Task: find the pressure at which the volume per atom of HfSnO4 (R-3m) reached 10.562 Å³, within 0.040 Å³. Calculations were run with PBEsol in VASP 6.6.1. Runs were possible only at 0, 5, 10, 15 and 20 GPa.

A first calculation at 0 GPa gave 10.781 Å³.

So far the result was too high. It is known that pressure lowers the volume per atom. On that basis 5 GPa was chosen next. It gave 10.564 Å³.

The search ended here, since the result was inside the tolerance. Total: two runs.